Screening crystals of space group I4/mcm that contain sulfur for a target lattice parameter c

Goal: one of 11 crystals of space group I4/mcm that contain sulfur with a lattice parameter c of 6.87 Å, within 0.04 Å. Candidates are calculated singly with r2SCAN in GPAW.

For every candidate, the mean atomic mass is known in advance and given below.

\begin{tabular}{lr}
\hline
candidate & mean atomic mass (u) \\
\hline
TlS & 118.22 \\
NaGaS2 & 39.21 \\
BePbS2 & 70.08 \\
CdPbS2 & 95.93 \\
GaS & 50.89 \\
PbS2 & 90.44 \\
AlGaS2 & 40.21 \\
InTlS2 & 95.83 \\
HgPbS2 & 117.98 \\
MgPbS2 & 73.91 \\
InS & 73.44 \\
\hline
\end{tabular}

Among crystals of space group I4/mcm that contain sulfur, a higher mean atomic mass has mostly gone with a larger lattice parameter c in earlier results, and this guides my choice.

The search begins with MgPbS2. Its lattice parameter c is 6.67 Å. Below the target. A crystal with a higher mean atomic mass comes next, InTlS2 with 95.83 u, giving 6.69 Å. Too low, so I move to a higher mean atomic mass and pick CdPbS2 (95.93 u). The result is 6.86 Å. The result lies within the tolerance, so this crystal is the one sought.